Here the search runs over 12 crystals that contain nitrogen. The aim is a Young's modulus of 199 GPa, within 10 GPa, and each candidate is calculated separately with SevenNet-l3i5 in SevenNet. We begin from the volume per atom of the candidates, available from earlier calculations and listed below.

```
candidate          volume per atom (Å³)
ZrHfNb2VN5 (Imm2)                10.990
YSc4AlIn2N8 (Pm)                 12.023
V4CrN5 (I4/m)                     8.813
Ga3InN4 (P-43m)                  12.768
HfNb2N3 (C2/m)                   11.292
ScAlN2O8 (C2)                    11.582
InN (wurtzite)                   16.113
GaWN2 (P6_3/mmc)                 10.658
ZrGeN2 (R-3m)                    13.469
ScAlN2 (P4/mmm)                  10.200
Ti2NbCN2 (Immm)                  10.268
ZrTi2TaN4 (C2/m)                 10.517
```

The choice is guided by what earlier results show for crystals that contain nitrogen: a larger volume per atom usually comes with a lower Young's modulus. The first candidate is InN, whose Young's modulus comes out as 134 GPa. Since the value is too low, the next candidate is Ga3InN4, with a smaller volume per atom of 12.768 Å³. Its result is 198 GPa. This crystal satisfies the search, which ends here after two runs.